**The Fermi velocity of crystals that contain titanium: a screening study**

Among 13 crystals that contain titanium, a crystal with a Fermi velocity of 2.6 ×10⁵ m/s, within 0.1 ×10⁵ m/s, is sought. Each candidate is calculated in turn with TPSS using VASP. The calculations used structures previously relaxed with r2SCAN.

Known values of mean atomic mass for all candidates are given below.

| candidate | mean atomic mass (u) |
|---|---|
| TiWCN (R3m) | 64.4 |
| TiVN2 (R-3m) | 31.7 |
| TiNbRu2 (P4/mmm) | 85.7 |
| Ti2SiGe (Pmmm) | 49.1 |
| TiVC2 (R-3m) | 30.7 |
| Zr2TiZn (P4/mmm) | 73.9 |
| Ti2SiN (R-3m) | 34.5 |
| Ti2CN (R-3m) | 30.4 |
| TiMo (Cmme) | 71.9 |
| TiMoCN (R3m) | 42.5 |
| Zr2TiAl (P4/mmm) | 64.3 |
| HfTiSi2 (R-3m) | 70.6 |
| TiWC (P3m1) | 81.2 |

Earlier results for crystals that contain titanium show that a higher mean atomic mass mostly comes with a lower Fermi velocity. This trend guides the choice of candidates.

The search starts with TiMo, which gives 2.9 ×10⁵ m/s. Since the value exceeds the target, a crystal with a higher mean atomic mass is chosen next. This is Zr2TiZn, at 73.9 u, which gives 2.6 ×10⁵ m/s. The search ends here, since this crystal meets the target within the tolerance.